For SiGe7 (P-43m), a density of 5.078 g/cm³ is wanted, within 0.020 g/cm³. The biaxial strain in the (110) plane that gives it is found from Tersoff calculations in LAMMPS. No settings other than -2, -1, 0, +1 and +2 % can be used for the runs.

A first run at +2 % gives 4.849 g/cm³. The present value is too low. The side to search is set by a known relation: stretching a crystal usually lowers its density. Accordingly +1 % is used. It yields 4.923 g/cm³.

From a linear estimate, the target is expected near -1.1 %. So -1 % is used, as the closest setting. The result is 5.077 g/cm³. The result is close enough to 5.078 g/cm³, and the search is complete.